# Setting the volume per atom of SiC (P6_3mc) by variation of biaxial strain in the (0001) plane

A search was made for the biaxial strain in the (0001) plane that brought the volume per atom of SiC (P6_3mc) to 10.269 Å³, within 0.040 Å³, using calculations with EDIP in LAMMPS 22 Jul 2025. The calculations were restricted to -2.4, -1.2, 0, +1.2 and +2.4 %, and no other settings were available.

At 0 %, the initial calculation yielded 10.377 Å³. The current value was too high, and because stretching a crystal usually gives it more volume, the search turned to the side this implied. At -1.2 % the result was 10.187 Å³. The search therefore found no suitable setting. Of the two neighbouring settings -1.2 % and 0 %, whose results lay on either side of the target of 10.269 Å³, -1.2 % was closer, with 10.187 Å³. Linear interpolation gave an estimate of about -0.7 %.